What biaxial strain in the (0001) plane gives ZnS (P6_3mc) the mean nearest-neighbour distance we are after

To find the biaxial strain in the (0001) plane at which ZnS (P6_3mc) has a mean nearest-neighbour distance of 2.3052 Å (within 0.0020 Å), I did a series of PBEsol runs with SIESTA. I should mention that I'm limited to -4.5, -3, -1.5 and 0 %, and runs at any other setting aren't possible.

The first run, at 0 %, gave 2.3393 Å. Because stretching a crystal usually moves its atoms apart, a value that is too high tells you which side of the range to search. I therefore went to -1.5 % and got 2.3214 Å. A straight line through the last two runs reaches the target at about -2.9 %. The nearest available setting is -3 %, which gave 2.3055 Å. That falls within the tolerance, so no further runs were needed.